For GaP (zinc blende), the biaxial strain in the (001) plane is varied until the minimum direct gap comes to 1.33 eV, within 0.03 eV. The calculations use PBEsol in Quantum ESPRESSO 7.5. Only the settings -1.5, 0, +1.5 and +3 % are available for runs.

The first run, at -1.5 %, gives 1.88 eV. Because the first run sat at the edge of the range and its value was too high, the search can only move in one direction. 0 % is next and yields 1.80 eV.

The last step went in the right direction but not far enough. The next run, at +3 %, goes further and gives 1.33 eV. That meets the target of 1.33 eV. Search complete.